## Finding the strain along [110] under uniaxial stress that gives Sn (diamond) the volume per atom we want

Our goal here is a volume per atom of 35.016 Å³ for Sn (diamond), within 0.020 Å³. We vary the strain along [110] under uniaxial stress and calculate each setting with r2SCAN in GPAW. We can only run calculations at -2.4, -1.6, -0.8 and 0 %, so those are the settings we have to work with.

We begin with 0 %, which gives 35.171 Å³.
Right now we are too high. Here the physics helps: stretching a crystal usually gives it more volume. That points us to -1.6 %, which gives 34.887 Å³.
Fitting a straight line to the last two results, we land at roughly -0.87 %. The closest setting is -0.8 %, and there we get 35.028 Å³.
That is within the tolerance, so we stop here after three runs.